Which of 14 crystals that contain sulfur has a band gap of 0.632 eV, within 0.100 eV? To answer this, we calculate the band gap with LDA in FLEUR, one candidate at a time. These calculations start from structures that had been relaxed with PBEsol, not with the method used for the values themselves. We start from the mean atomic mass, which is known for all candidates. It is listed here:

```
candidate,structure,mean atomic mass (u)
Zr2CdHgS6,R32,68.78
Li6HS2I,C2,23.37
TaCu3S4,P-43m,62.48
Mg4Te2SeS,Pm,57.93
MgSc4ZnS8,F-43m,37.57
Ga2Au2TeS3,C2,94.65
KLaS2,R-3m,60.53
Ga2Cu2TeS3,C2,61.29
HgPb3Te3S,P3m1,154.63
Mn2SeS,P-6m2,55.23
LaSCl,P4/nmm,68.81
MgS,wurtzite,28.18
MgCd2SeS2,P3m1,65.37
CdZnS2,P3m1,60.48
```

Earlier results for crystals that contain sulfur show that those with a higher mean atomic mass mostly have a smaller band gap, and this guides the choice of candidates.

For the first candidate, TaCu3S4, the band gap is 1.853 eV.

This is too high, so a crystal with a higher mean atomic mass comes next: LaSCl, with 68.81 u. It gives 0.862 eV.

Too high. Ga2Au2TeS3, with a higher mean atomic mass of 94.65 u, comes next. It yields 0.688 eV.

That is close enough to 0.632 eV, and the search ends with this crystal.